Search among films with (100) faces that contain palladium for a wanted maximum atomic spin moment

Among 15 films with (100) faces that contain palladium, one with a maximum atomic spin moment of 2.091 μB to within 0.050 μB was sought. Candidates were calculated one at a time with PBEsol in Quantum ESPRESSO.

Each candidate's density of states near the Fermi level has been obtained in earlier calculations. The values are summarised in the following table.

```
candidate,crystal structure,film,DOS within 0.2 eV of the Fermi level (states/eV per atom)
Co3Pd(100),Imm2,3.9 Å,1.2
Co6Pd(100),C2/m,11.8 Å,1.2
Co2Ni3Pd(100),–,"8 Å, Co at the surface",1.3
Ni5Pd2(100),C2/m,4.0 Å,2.1
VPd3(100),I4/mmm,3.8 Å,1.2
SrFePdGe2(100),I-4m2,8.5 Å,0.7
InNi3Pd(100),–,"7 Å, In at the surface",1.4
Ni3PdPt(100),–,"7 Å, Pt at the surface",1.7
Ni3PdPt2(100),–,"8 Å, Pt at the surface",1.5
Ni3AuPd(100),–,"7 Å, Au at the surface",1.7
Ni4Pd(100),C2/m,10.8 Å,1.7
Ni5Pd(100),–,"8 Å, Ni at the surface",1.7
Mn2Ni3Pd(100),–,"8 Å, Mn at the surface",0.9
Ni3Pd2(100),C2/m,3.7 Å,1.8
CoPd(100),Pmmn,6.6 Å,1.1
```

Since, for films with (100) faces that contain palladium, a higher density of states near the Fermi level has mostly been found together with a smaller maximum atomic spin moment, this trend served as a guide for the choice. The search opens with InNi3Pd(100), whose maximum atomic spin moment comes out at 0.607 μB. Since the value falls short, a candidate with a lower density of states near the Fermi level comes next. That is SrFePdGe2(100) (0.7 states/eV per atom), which gives 2.127 μB. This matches 2.091 μB within the tolerance, and the search ends with this crystal.